The task was to identify which of 15 crystals of space group R-3m has a transverse speed of sound of 4.670 km/s within 0.100 km/s. The transverse speed of sound was computed successively for individual candidates with PBE in the unnamed code.

Earlier calculations provide the mean nearest-neighbour distance for all candidates, as summarised below.

```
candidate    mean nearest-neighbour distance (Å)
La4Zr3HfO14                                2.175
Ta2VB6                                     1.964
Zr3Ta2C5                                   2.284
Li4GaBSb2                                  2.707
HfGeN2                                     2.289
TiNbAl2Ru4                                 2.637
CdPbSe2                                    2.960
Zn2CrAl3S8                                 2.371
Sn2SeS3                                    2.629
Sc4InN5                                    2.264
Ga3In2N5                                   2.197
Mg3ZnSn2O8                                 2.027
CsS2O6                                     1.850
Ni3Ru                                      2.517
InPb                                       3.473
```

The choice of candidates was guided by earlier results for crystals of space group R-3m, in which a larger mean nearest-neighbour distance mostly goes with a lower transverse speed of sound.

1. We began with TiNbAl2Ru4, for which the transverse speed of sound is 3.441 km/s.
2. As the result falls short of the target, we turned to a crystal with a smaller mean nearest-neighbour distance, namely La4Zr3HfO14 (2.175 Å), which yields 3.625 km/s.
3. To raise the result, we selected a crystal with a smaller mean nearest-neighbour distance: Ta2VB6, at 1.964 Å. Its calculation yields 4.626 km/s.

This crystal thus satisfies the target of 4.670 km/s within the tolerance and is the one sought.